Our goal is a minimum direct gap of 4.69 eV, within 0.20 eV, among 11 crystals of space group R3. We run HSE06@PBE in GPAW 26.7.0 on one candidate at a time. Before running these calculations, we relaxed all structures with PBEsol. The following table gives the known mean atomic mass for each candidate.

| candidate | mean atomic mass (u) |
|---|---|
| Y3SbO6 | 48.45 |
| CsCdP3O6 | 39.48 |
| SiGeSn2O6 | 43.41 |
| ZnCdSi2Se6 | 70.78 |
| MgZnSi2O6 | 24.18 |
| Li7SbO6 | 19.02 |
| ZnCdSi2S6 | 42.63 |
| ZnCdSi2O6 | 33.00 |
| Nb2SnO6 | 44.50 |
| ZnCdGeSnO6 | 46.51 |
| Ga8AsP7 | 53.10 |

Within crystals of space group R3, earlier results link the two properties. Crystals with a higher mean atomic mass mostly have a smaller minimum direct gap, and we pick the next candidate with this in mind. The search begins with ZnCdGeSnO6. Its minimum direct gap is 3.33 eV. Too low. We pick ZnCdSi2O6, whose mean atomic mass is lower at 33.00 u, and obtain 4.96 eV. Fitting a straight line to the last two results gives a mean atomic mass of about 35.24 u. The best match left is CsCdP3O6 (39.48 u), which comes out at 4.63 eV. That matches the target within the tolerance, and the search ends with this crystal.